Which of 11 crystals of three elements has a formation energy of -0.85 eV/atom, within 0.09 eV/atom? To answer this, the formation energy was calculated one candidate at a time using PBEsol+D3(BJ) in SIESTA. The table below gives the volume per atom for each candidate, taken from earlier calculations.

<table>
<tr><th>candidate</th><th>volume per atom (Å³)</th></tr>
<tr><td>Al2AsP (R3m)</td><td>21.45</td></tr>
<tr><td>CsTlF3 (Fm-3m)</td><td>21.00</td></tr>
<tr><td>MgGeAs2 (I-42d)</td><td>24.33</td></tr>
<tr><td>Sr2In2O5 (Ima2)</td><td>15.35</td></tr>
<tr><td>Hg5SeS4 (I-4m2)</td><td>25.53</td></tr>
<tr><td>Cd4HgSe5 (I-4m2)</td><td>28.09</td></tr>
<tr><td>AlIn2Sb3 (I-4m2)</td><td>32.09</td></tr>
<tr><td>AlIn2Sb3 (P3m1)</td><td>32.13</td></tr>
<tr><td>Al3P2N (P3m1)</td><td>16.65</td></tr>
<tr><td>In5Sb2As3 (Cm)</td><td>30.21</td></tr>
<tr><td>AlIn2P3 (P3m1)</td><td>23.44</td></tr>
</table>

Previous results for crystals of three elements reveal a tendency for a larger volume per atom to accompany a higher formation energy, and the candidates were chosen with this in mind.

The first calculation was done for AlIn2P3, and the result is -0.24 eV/atom.

This is too high, so the next candidate should have a smaller volume per atom: CsTlF3, with a volume per atom of 21.00 Å³, which gives -2.40 eV/atom.

A straight line through the last two results puts the target at a volume per atom of about 22.75 Å³. Of the remaining candidates, Al2AsP comes closest with 21.45 Å³, and it gives -0.44 eV/atom.

This brings the search to an end without a result. The computed values and the rule behind the search point to a volume per atom from 21.00 Å³ to 21.45 Å³ for the crystal we want, and the list of untried candidates contains nothing in that window. The closest we came was Al2AsP, at -0.44 eV/atom.